Among 13 crystals that contain carbon, one with a Debye temperature of 609 K, within 10 K, is to be found. Candidates are calculated one by one with PET-OMAD-S in UPET.

The following table gives the known mean atomic mass of each candidate.

```
candidate          mean atomic mass (u)
HfMoCN (P-3m1)                     75.1
HfTi3CN3 (R3m)                     47.0
Ti2Nb2CN3 (P4mm)                   41.9
Zr4SiC (Imma)                      67.5
ZrTiC2 (Pmmn)                      40.8
Si5SnC2 (Cm)                       35.4
Ti2TaC2N (P-3m1)                   52.5
TaNb2MoC2 (P3m1)                   81.1
Nb3CN2 (C2/m)                      53.1
Ti3TaNb2C6 (P2/m)                  48.5
Mo2SiC (P-6m2)                     58.0
V2WC3 (P-62c)                      53.6
ZrTiC2 (P4/mmm)                    40.8
```

Among crystals that contain carbon, a higher mean atomic mass mostly goes with a lower Debye temperature, according to earlier results. This helps us choose the next candidate. Our first choice is TaNb2MoC2, which gives 400 K. The result is below the target. The next candidate should have a lower mean atomic mass, so we take V2WC3 (53.6 u) and obtain 719 K. Drawing a straight line through the last two points, we expect the target near a mean atomic mass of 63.1 u. The closest remaining candidate is Zr4SiC, at 67.5 u, which yields 295 K. The linear estimate from the last two results is a mean atomic mass of about 57.2 u. We take Mo2SiC, whose mean atomic mass of 58.0 u is nearest, and obtain 613 K. Since this crystal meets the target, the search is finished after four runs.